To find which of 14 films that contain nitrogen came to an electron affinity of 3.03 eV, within 0.10 eV, candidates were calculated singly in GPAW 26.7.0 with PBEsol.

Below, each candidate is listed with its band gap, taken from earlier calculations.

```
candidate      crystal structure    film  band gap (eV)
Si2CN4(010)               P2_1/m   4.1 Å            0.7
CsCNO(100)                  Pnma   7.8 Å            4.4
Ge2N2O(110)               Cmc2_1  14.8 Å            2.0
CdCN2(110)                 I-42d   3.4 Å            2.5
Ga2AsN(110)                 C2/m   3.4 Å            0.4
ScInN2(11-20)               R-3m   9.8 Å            0.5
TaSeN(001)                P2_1/c   5.6 Å            0.3
Y2ScInN4(110)               P4mm   4.7 Å            0.9
ScAlN2(11-20)               R-3m   7.6 Å            0.6
In3AsN2(100)                Imm2   3.7 Å            1.4
MgSiN2(110)                I-42d  11.4 Å            2.7
AlBAsN(010)                   Cm   6.6 Å            0.9
Sc3In2N5(100)               C2/m  14.0 Å            0.3
RbC2N3(100)                 Pbcm   8.6 Å            4.5
```

Earlier results for films that contain nitrogen showed that those with a larger band gap mostly had a smaller electron affinity, and this guided the choice of candidates.

1. The search began with Ge2N2O(110), which gave 4.59 eV.
2. Since the value exceeded the target, the next candidate was CsCNO(100), with a larger band gap of 4.4 eV. Its result was 1.29 eV.
3. A linear estimate from the last two results placed the target near a band gap of 3.1 eV. The closest candidate left was MgSiN2(110), with 2.7 eV, which gave 2.64 eV.
4. Taking a linear estimate through the two latest results, the target corresponded to a band gap of about 2.2 eV. CdCN2(110) came nearest with 2.5 eV and gave 2.95 eV.

With this result the crystal sought was found, and no further candidates were calculated.